Target: a volume per atom of 25.221 Å³ (tolerance 0.020 Å³) for MgSnPb4S6 (P2/m), to be reached by adjusting the biaxial strain in the (100) plane. Method PET-MAD-S 1.6, code UPET. No settings other than 0, +0.5, +1 and +1.5 % can be run.

Starting at 0 % gives 24.946 Å³. The result so far is too low, and stretching a crystal usually gives it more volume. This points to +1 %. Result: 25.217 Å³. This matches the target within tolerance. Two runs in total.